Finding the pressure that gives AlRu (CsCl type) a chosen Fermi velocity

For AlRu (CsCl type), the question is at which pressure the Fermi velocity reaches 5.630 ×10⁵ m/s, within 0.020 ×10⁵ m/s. Calculations with PBE in FLEUR answer it one run at a time. Before these calculations, each structure was relaxed with another method, r2SCAN. Only the following settings can be computed: 0, 3, 6 and 12 GPa.

A first calculation at 6 GPa yields 5.761 ×10⁵ m/s. That is too high, and a single run does not show which way to move, so a second run is made at 12 GPa. It gives 5.916 ×10⁵ m/s.

Drawing a straight line through the two most recent results points to about 0.9 GPa. We take the closest setting, 0 GPa, and get 5.592 ×10⁵ m/s. One of the runs at 0 GPa and 6 GPa is above the target and the other below it. A run at 3 GPa, in between, gives 5.678 ×10⁵ m/s. No available setting hits the target. The neighbouring settings 0 GPa and 3 GPa bracket 5.630 ×10⁵ m/s, yet both results miss it by more than the tolerance allows. The nearest is 0 GPa, which gives 5.592 ×10⁵ m/s, and a linear estimate between them places the target at roughly 1.3 GPa.